The question is which of 13 crystals of space group P4/mmm has a bulk modulus of 228.03 GPa, within 7.00 GPa. I calculated the bulk modulus for one candidate at a time, with PET-OMat-S in UPET 0.3.1.

Here is the volume per atom of each candidate, taken from earlier calculations.

```
candidate    volume per atom (Å³)
ZrMoN2                     11.114
HfCrC2                     10.879
In2AgSn                    24.846
Zn2AlCu3                   13.009
Sr2MnSnO6                  12.861
Zn2Ge2Te3Se                24.614
Sr2ZrNbO6                  14.132
NbPtSi2                    14.833
FeCo2Cu                    11.295
FeCo6Pt                    11.614
AgMo3                      16.467
TiRh2W                     14.913
InNiCu2                    13.751
```

The choice was guided by earlier results for crystals of space group P4/mmm. In those, a larger volume per atom mostly came with a lower bulk modulus. The first candidate is Zn2Ge2Te3Se. Its bulk modulus comes out as 45.60 GPa. The value is too low. Next came FeCo6Pt, with a smaller volume per atom of 11.614 Å³. That gives 140.13 GPa. Too low, so I picked HfCrC2, whose volume per atom is smaller at 10.879 Å³. Its result is 231.59 GPa. So this is the crystal that meets 228.03 GPa.